The task in this exercise is to find the biaxial strain in the (11-20) plane that brings the volume per atom of Zn2Cd3Se5 (R3m) to 27.624 Å³, to within 0.020 Å³, using SevenNet-0 as implemented in SevenNet 0.13.0. Calculations are available only at the following settings: 0, +0.5, +1 and +1.5 %.

We begin at 0 % and obtain 27.352 Å³.

The value so far is too low. Because stretching a crystal usually gives it more volume, the next setting should lie on the side this indicates, so we try +1 %. It gives 27.625 Å³.

Here the result meets the target within the tolerance, and the search is complete after two runs.